We look for the biaxial strain in the (001) plane that brings the density of Al4As3P (Pmm2) to 3.319 g/cm³ within 0.004 g/cm³, using PBEsol in GPAW 26.7.0. Runs are possible at 0, +1, +2 and +3 %, and at no other setting.

A first run at 0 % returns 3.382 g/cm³. The current result is too high. We use the fact that stretching a crystal usually lowers its density and choose +1 % as the next setting. This run gives 3.350 g/cm³. Through the last two results, a straight line hits the target near +2.0 %. At +2 %, the nearest setting we can use, we get 3.320 g/cm³. That is close enough to the target 3.319 g/cm³, and the search ends. It takes three runs in total.